Task: find the biaxial strain in the (0001) plane at which the in-plane stress of Sc4GeTe7 (P-3m1) reaches -1.371 GPa, within 0.100 GPa. Calculations use rev-vdW-DF2 in Quantum ESPRESSO 7.5. Calculations are restricted to the settings -1.6, -0.8, +0.8 and +1.6 %.

Run 1 at +1.6 %: 1.255 GPa.

Status: the value is too high. It is known that more stretching needs more tensile stress. Setting +0.8 % lies on the side this indicates, and its result is 0.607 GPa.

The last two runs, joined by a straight line, point to roughly -1.64 %. Run at -1.6 %: -1.408 GPa.

This agrees with the target within tolerance, which ends the search.